### Finding the biaxial strain in the (001) plane that gives SnPb4Te3S2 (C2/m) a chosen volume per atom

Our task is to find the biaxial strain in the (001) plane for which the volume per atom of SnPb4Te3S2 (C2/m) comes to 31.82 Å³, allowing a deviation of 0.04 Å³. The calculations are done with PET-OMat-S in UPET 0.3.1. The available settings are -1, -0.5, 0, +0.5 and +1 %. Any answer therefore has to be one of these values.

We begin at 0 % and obtain 31.63 Å³. The result so far is too low. Since stretching a crystal usually gives it more volume, the next setting should lie on the side that corrects this, so we ran +1 %, which gave 32.04 Å³. A linear estimate from the last two runs puts the target at roughly +0.46 %. The nearest setting available is +0.5 %, and the run there yields 31.83 Å³. This result meets the target within the tolerance, so we stopped the search at this point.